We look for an elastic constant C33 of 159 GPa, within 4 GPa, among 9 crystals of the NiAs type. Each candidate is calculated separately. The method is HSE06, the unnamed program.

For each candidate, earlier calculations provide the mean nearest-neighbour distance. The following table collects them.

```
candidate  mean nearest-neighbour distance (Å)
PdPb                                    2.8040
AuSn                                    2.8355
AuPb                                    2.9009
PtPb                                    2.7965
SrO                                     2.5667
RhPb                                    2.7364
BaO                                     2.7360
IrPb                                    2.7594
AuSi                                    2.6268
```

Earlier results hold a useful hint for crystals of the NiAs type. Those with a larger mean nearest-neighbour distance tend to have a lower elastic constant C33. So the mean nearest-neighbour distance guides the search. First we calculate AuSi. Its elastic constant C33 is 228 GPa. Too high. We need a larger mean nearest-neighbour distance, so we take IrPb (2.7594 Å). It gives 266 GPa. Against the rule of thumb, IrPb takes us away from the target. The mean nearest-neighbour distance is not the only factor. The search continues. We are too high. A crystal with a larger mean nearest-neighbour distance should help. AuPb has 2.9009 Å and gives 126 GPa. Linear estimate puts the mean nearest-neighbour distance at about 2.8675 Å, so AuSn (2.8355 Å) is next. It gives 159 GPa. This crystal meets the target of 159 GPa. The search ends after four runs.